**Maximum zone-centre phonon frequency without LO shift of LaGaO3 (cubic perovskite) as a function of pressure**

The aim is to establish the pressure for which the maximum zone-centre phonon frequency without LO shift of LaGaO3 (cubic perovskite) lies within 2.00 cm⁻¹ of 683.55 cm⁻¹. To this end, runs at several settings were made with PBEsol in Quantum ESPRESSO 7.5. It should be understood that results can be obtained solely at 0, 2, 4 and 6 GPa.

The first run, at 6 GPa, gives 696.42 cm⁻¹.

A value that is too high at the extreme setting used first confines the search to one side. Accordingly, the next run is made at 4 GPa and gives 683.86 cm⁻¹.

It agrees with the target of 683.55 cm⁻¹ within the tolerance, which concludes the search.